At what pressure does the density of NaCl (rock salt) reach 2.4 g/cm³, within 0.1 g/cm³? This is determined by calculations with PBE in the unnamed plane-wave code. Calculations are possible at -1, 0, 5 and 7.5 GPa and at no other settings.

The first run, at 0 GPa, gives 2.1 g/cm³.

As pressure raises the density, and the present result is too low, the setting 5 GPa lies on the appropriate side. Its run gives 2.4 g/cm³. Since this is within the tolerance, the search is closed, having taken two runs in total.